We search 15 crystals that contain molybdenum for a crystal whose maximum zone-centre phonon frequency without LO shift is 672.45 cm⁻¹ to within 20.00 cm⁻¹. Each candidate is calculated separately with r2SCAN, using the unnamed plane-wave code. For each candidate, the volume per atom is available from earlier calculations:

```
candidate  structure  volume per atom (Å³)
TiMo3          Pm-3n                 15.85
TiMo2      CdI2 type                 15.72
NbMo3           Immm                 16.15
Ti2MoCN2      I4/mmm                  9.81
WMoC          I4_1md                 12.30
TiMo            Cmmm                 15.81
Al5AgWMo      P4/mmm                 15.27
Ba2ZnMoO6      Fm-3m                 13.34
W2Mo3         I4/mmm                 15.74
TiMoC           P3m1                 12.54
W5Mo3            R32                 16.05
NbCo6Mo        P-6m2                 11.40
HfMoSi          P3m1                 17.74
W2MoSi6         C2/m                 13.40
Ta2MoN3        P-6m2                 10.56
```

Among crystals that contain molybdenum, a larger volume per atom has mostly gone with a lower maximum zone-centre phonon frequency without LO shift in earlier results. This guides which candidate to try next.

The search begins with WMoC, for which the maximum zone-centre phonon frequency without LO shift is 727.28 cm⁻¹. Because the last result is too high, the next choice is W2MoSi6, a crystal with a larger volume per atom (13.40 Å³). It gives 454.29 cm⁻¹. From a straight line through the two most recent results, the target corresponds to a volume per atom of about 12.52 Å³. The closest remaining crystal is TiMoC (12.54 Å³), with a result of 659.35 cm⁻¹. This crystal therefore meets the target of 672.45 cm⁻¹, and the search is complete.